## Finding the share of Pd replaced by Au at which CaPd2Si2 (Fmmm) reaches a target lattice parameter a

Which share of Pd replaced by Au gives CaPd2Si2 (Fmmm) a lattice parameter a of 5.96 Å, within 0.01 Å? Runs with PET-MAD-S 1.6 in UPET 0.3.1 are carried out until this is settled. Each run must use one of the following settings: 0, 25, 50, 75 and 100 %.

We begin at 100 % and obtain 6.13 Å. An initial value above the target, obtained at the limit of the range, left settings on only one side to try. Next was 75 %: 6.06 Å. A linear estimate from the last two runs places the target near 39 %. We therefore run at 50 %, the closest setting available, and obtain 5.99 Å. The result approached the target but did not reach it. The next run, at 0 %, gives 5.94 Å. According to a straight line through the last two points, the target lies at roughly 20 %. At 25 %, the nearest available setting, the value is 5.97 Å. This agrees with the target of 5.96 Å within the tolerance, which concludes the search after five runs.